We want to find the biaxial strain in the (0001) plane at which Ga2O3 (R-3c) has a minimum direct gap of 3.101 eV, give or take 0.040 eV. To find it, we run optB88-vdW in CP2K 2026.2. One thing to keep in mind: the structures were relaxed beforehand with a different method, PBEsol. We can only run the calculation at a fixed set of settings, namely -3, -1.5, 0, +1.5 and +3 %.

So first we try 0 %. That gives 2.946 eV. That's too low, but one run doesn't tell us which way to go, so we try +1.5 % next. It gives 2.657 eV. If we draw a straight line through the last two runs, it reaches the target at about −0.8 %. The nearest setting we can use is −1.5 %, and that gives 3.115 eV. This result is within the tolerance, which ends the search.